At which strain along [001] under uniaxial stress does the uniaxial stress of Y2Hf2O7 (Fd-3m) reach 2.20 GPa, within 0.50 GPa? SevenNet-0 calculations in SevenNet answer this. Calculations are available only at -2, -1, +1 and +2 %.

The search begins at -2 % with a result of -5.09 GPa.

The value so far is too low. Since more stretching needs more tensile stress, the next run uses -1 %, which gives -2.55 GPa.

A linear estimate through the last two points gives about +0.9 %, so the next run is at +1 %. It yields 2.52 GPa.

With this run the target of 2.20 GPa is reached within the tolerance, after three runs in all.